Calculations with LDA in the unnamed code locate the isotropic strain that brings the width of the top valence band of ZnS (wurtzite) to 2.70 eV, within 0.02 eV. Results are available solely for -3, -2.4, -1.8, -1.2, -0.6 and 0 %.

Run one, at 0 %, gives 2.37 eV. A value below the target at the outermost setting leaves settings on one side only. The next, -1.2 %, yields 2.50 eV.

A linear estimate places the target at about -3.05 %. The run at the nearest setting, -3 %, yields 2.71 eV. This is within the tolerance of the target, and the search ends.